To find the pressure that gives YbWSnO6 (P4mm) a lattice parameter a of 3.80 Å within 0.01 Å, I ran LDA calculations in the unnamed code. The setup allows runs at 0, 3, 6 and 9 GPa and at no other settings.

I started at 0 GPa, which gives 3.85 Å. The value so far is too high. Since pressure usually shortens the lattice parameters, the next run was 3 GPa, which gave 3.83 Å. Still short of the target in the right direction. A run at 6 GPa, further on, gives 3.82 Å. The value moved toward the target but did not reach it. At 9 GPa, further along, it is 3.80 Å. This lies within the tolerance of the target, which ends the search.

For reference, the full list of runs, oldest first:

\begin{tabular}{lr}
\hline
pressure (GPa) & a (Å) \\
\hline
0 & 3.85 \\
3 & 3.83 \\
6 & 3.82 \\
9 & 3.80 \\
\hline
\end{tabular}